For NiSi2 (fluorite), we search for the share of Ni replaced by Co that gives a density of 4.89 g/cm³, within 0.01 g/cm³. Each run uses PBE in the unnamed plane-wave code. The workflow accepts only 0, 25, 50, 75 and 100 % as settings, so the answer has to come from this list.

At 0 %, the first calculation yields 4.71 g/cm³. We begin at the edge of the range and get a value that is too low. This leaves one direction open, so we continue with 25 % and obtain 4.82 g/cm³. The linear estimate from the last two runs points to about 41 %, so we run the nearest setting, 50 %, and get 4.90 g/cm³. That is close enough to the target of 4.89 g/cm³, and the search ends.